## Searching among crystals that contain calcium for a chosen Young's modulus

The aim is to find which of 8 crystals that contain calcium has a Young's modulus of 62.2 GPa, within 4.0 GPa. The Young's modulus is calculated with PBEsol in SIESTA, one candidate at a time. The table below gives the volume per atom of each candidate, taken from earlier calculations.

<table>
<tr><th>candidate</th><th>structure</th><th>volume per atom (Å³)</th></tr>
<tr><td>CaMg2As2</td><td>P-3m1</td><td>23.2</td></tr>
<tr><td>CaSe</td><td>rock salt</td><td>25.4</td></tr>
<tr><td>CaMg2Bi2</td><td>P-3m1</td><td>29.8</td></tr>
<tr><td>CaCdAg4I2N2</td><td>I4/mmm</td><td>19.4</td></tr>
<tr><td>CaMgCuS3</td><td>P-62m</td><td>20.5</td></tr>
<tr><td>SrCaNCl</td><td>R3m</td><td>20.4</td></tr>
<tr><td>CaHfSO2</td><td>P4/mmm</td><td>16.7</td></tr>
<tr><td>CaWO3</td><td>cubic perovskite</td><td>12.2</td></tr>
</table>

The search is guided by a trend seen in earlier results for crystals that contain calcium, where a larger volume per atom mostly comes with a lower Young's modulus.

The first calculation, for SrCaNCl, yields a Young's modulus of 91.1 GPa.

The value is above the target. The next candidate therefore has a larger volume per atom: CaMg2As2, at 23.2 Å³, gives 92.3 GPa.

The calculation for CaMg2As2 did not follow the rule of thumb, as its result lies further from the target. The volume per atom is thus only a rough guide, and the search proceeds. As the result exceeds the target, we turn to a crystal with a larger volume per atom, namely CaSe (25.4 Å³), which yields 87.6 GPa.

To bring the value down toward the target, we move to a larger volume per atom with CaMg2Bi2, whose volume per atom is 29.8 Å³. Its result is 60.9 GPa.

Its result matches the target of 62.2 GPa within the tolerance, so the search stops after four runs with this crystal.